You wanted to know which of the 8 crystals that contain carbon has a bulk modulus of 200 GPa, within 5 GPa. Since the bulk modulus has to be calculated for one candidate at a time, I ran them one after another with PBEsol in the unnamed code. For each candidate, the formation energy is known from earlier calculations. Here they are:

```
candidate           formation energy (eV/atom)
Mn6AlAuC2 (P4/mmm)                      −0.125
TaAlC2 (P4/mmm)                         −0.148
TiNbCN (C2/m)                           −1.206
TiTaSi2C4 (P3m1)                        −0.065
TiAlMoC (P6_3mc)                        −0.574
TaWCN (P-6m2)                           −0.636
TaWSi2C4 (P3m1)                          0.134
Mn2FeC6N6 (P-31m)                        0.189
```

Earlier results for crystals that contain carbon show that those with a higher formation energy mostly have a lower bulk modulus, and I used this to guide the choice.

1. The first candidate was Mn6AlAuC2, with a bulk modulus of 207 GPa.
2. That is too high, so next I took a crystal with a higher formation energy: TiTaSi2C4, whose formation energy is −0.065 eV/atom. It gave 200 GPa.

This time the result was 200 GPa for TiTaSi2C4, close enough to 200 GPa, and two runs had been enough.